For Y3AlGaIn3N8 (Cm), the share of Y replaced by Sc is sought at which the effective electron mass comes to 0.417 mₑ (within 0.008 mₑ). Calculations with LDA in VASP 6.6.1 were used for this. Apart from 0, 33.3, 66.7 and 100 %, no settings are accessible to the runs.

The initial run was done at 0 % and yields 0.179 mₑ.

A result that is too low at the edge of the range leaves only one direction open. Accordingly, 33.3 % was chosen next, giving 0.368 mₑ.

The last step went the right way but not far enough, so 66.7 % is tried next. It gives 0.402 mₑ.

The change was in the right direction but too small, so the next run was made further on, at 100 %. This gives 0.443 mₑ.

No setting was found that meets the tolerance. The target of 0.417 mₑ lies between the results for the neighbouring settings 66.7 % and 100 %, but neither result falls within tolerance. The closest is 66.7 %, with 0.402 mₑ. A straight line between the two results reaches the target at about 79 %.